VPt2Te2Se4 (C2/m): locating a target volume per atom as a function of strain along [010] under uniaxial stress

This search addresses the strain along [010] under uniaxial stress at which VPt2Te2Se4 (C2/m) attains a volume per atom of 21.615 Å³ (tolerance 0.008 Å³), using GPAW at the PBE+D3(BJ) level. The search was confined to the discrete settings -1.6, -0.8, 0, +0.8 and +1.6 %.

The first run, at +0.8 %, gives 21.651 Å³. -0.8 % was tried next, because the value so far was too high and stretching a crystal usually gives it more volume. It gave 21.570 Å³. The target is estimated at roughly +0.09 % by a straight line through the last two points. The calculation is performed at the nearest available setting, 0 %, giving 21.611 Å³. With this value, the target of 21.615 Å³ is reached within the tolerance after three runs, and the search was stopped.

All runs described above are listed in the table below in the order in which they were performed.

| strain (%) | volume per atom (Å³) |
|---|---|
| 0.8 | 21.651 |
| -0.8 | 21.570 |
| 0 | 21.611 |